The question addressed here is which strain along [001] under uniaxial stress brings the Fermi velocity of HgCdTe2 (P4/mmm) to 7.11 ×10⁵ m/s, to within 0.01 ×10⁵ m/s, and it is answered by a series of LDA calculations with VASP 6.6.1. Within the present set of calculations, the setting can take only the values -0.75, 0, +0.75 and +1.5 %, and values in between are not accessible.

At 0 %, the starting point of the search, the result is 7.16 ×10⁵ m/s. The first value is above the target, and to learn which direction to take, we perform a second run at +1.5 %, where the result is 7.03 ×10⁵ m/s.

A linear estimate based on the two latest runs puts the target near +0.58 %. Running at +0.75 %, the nearest available setting, we obtain 7.11 ×10⁵ m/s. That is close enough to the target, so the search stops at this point, having taken three runs.